Finding the pressure that gives CaSn2PbO6 (Pmm2) the wanted minimum direct gap

The aim is to locate the pressure for which CaSn2PbO6 (Pmm2) has a minimum direct gap of 4.58 eV, accurate to 0.05 eV, and GPAW calculations at the HSE06@PBE level serve this purpose. The geometries entering these calculations stem from an earlier relaxation with r2SCAN. In practice this question can only be addressed at 0, 3, 6 and 12 GPa, since these are the only settings at which runs are possible.

Starting at 3 GPa, one obtains 4.31 eV. The first value undershoots, and to learn which way to proceed a run at 0 GPa is added, which gives 4.02 eV. Linear estimation from the two most recent results places the target near 5.8 GPa. The closest setting on offer is 6 GPa, where the result is 4.59 eV. This value is within the tolerance of the target, so no further runs were needed, and the search was complete after three runs.